Finding the share of Br replaced by Cl that gives CsRbSnBr6 (F-43m) a wanted density

For CsRbSnBr6 (F-43m), we look for the share of Br replaced by Cl that brings the density to 3.37 g/cm³, within 0.04 g/cm³. Each setting is calculated with PBE, using VASP 6.6.1. Possible runs are restricted to the settings 0, 33.3, 66.7, 83.3 and 100 %.

A first calculation at 83.3 % gives 3.23 g/cm³. The result lies below the target. To find the direction, a second point is calculated at 100 %. It gives 3.08 g/cm³. A linear estimate through the two latest runs points to about 68 %. Taking the nearest setting, 66.7 %, we obtain 3.39 g/cm³. Since this lies within the tolerance, the setting is accepted and the search ends.